The question considered is which pressure brings the density of SiC (P6_3mc) to 3.32 g/cm³, with a tolerance of 0.01 g/cm³. It is answered by Vashishta calculations in LAMMPS 22 Jul 2025. The search is restricted to the computed settings, namely 0, 2, 4 and 6 GPa.

Starting at 0 GPa, the value obtained is 3.23 g/cm³.

As pressure raises the density, and the value obtained so far was too low, the search continued with 4 GPa. The result was 3.29 g/cm³.

From the last two points, a linear estimate puts the target at roughly 6.0 GPa. The nearest setting is 6 GPa, where the result is 3.32 g/cm³.

The result is close enough to 3.32 g/cm³, so no further runs are needed. The search took three runs.

The following table gives all runs described above, in the order in which they were made.

| pressure (GPa) | density (g/cm³) |
|---|---|
| 0 | 3.23 |
| 4 | 3.29 |
| 6 | 3.32 |